### A wanted lattice parameter a for Si2GeN4 (Pm): finding the right pressure

At which pressure does the lattice parameter a of Si2GeN4 (Pm) come to 7.7062 Å, within 0.0100 Å? This is found out here by a series of calculations with PBE, carried out in Quantum ESPRESSO. For this question, the settings at which runs can be carried out are 0, 5, 10 and 20 GPa, and no others.

A value of 7.8078 Å is found in the first run, which is made at 0 GPa. A value that is too high has been obtained. As pressure usually shortens the lattice parameters, the next run is made at 10 GPa. This run yields 7.6787 Å. At 0 GPa and 10 GPa, one result is above the target and the other below it. A run at 5 GPa, between the two, gives 7.7420 Å. Settings 5 GPa and 10 GPa are neighbours, and their results enclose the target, 7.7062 Å. Neither of them is close enough, so the search ends without a match. The best result, 7.6787 Å, is given by 10 GPa. By linear interpolation, the target would be reached at about 7.8 GPa.